We look for the biaxial strain in the plane normal to [001] that gives ZnS (zinc blende) a shortest interatomic distance of 2.338 Å, within 0.001 Å. Each run is a PBEsol calculation in the unnamed plane-wave code. Runs were possible at a fixed set of settings only. These were -0.83, 0, +1.12 and +3.05 %.

The search begins at −0.83 %, with a result of 2.315 Å. The current value is too low. Here the physics helps, since stretching a crystal usually moves its atoms apart. The next setting is therefore +1.12 %. It gives 2.326 Å.

Fitting a straight line to the last two runs gives about +3.25 %. So the next run is at +3.05 %. It gives 2.339 Å. The target is reached, and the search ends after three runs.